Which biaxial strain in the (110) plane puts the mean nearest-neighbour distance of InSb (zinc blende) at 2.7963 Å, allowing 0.0010 Å either way? Runs with HISS+SOC in the unnamed plane-wave code provide the answer. Runs were possible at a fixed set of values, namely -1, 0, +1 and +2 %.

We start at 0 %. The result is 2.8147 Å. A known effect guides the next step: stretching a crystal usually moves its atoms apart. The value so far is too high. So the search moves to −1 %. That run gives 2.7967 Å. That counts as a match for 2.7963 Å. The search stops after two runs.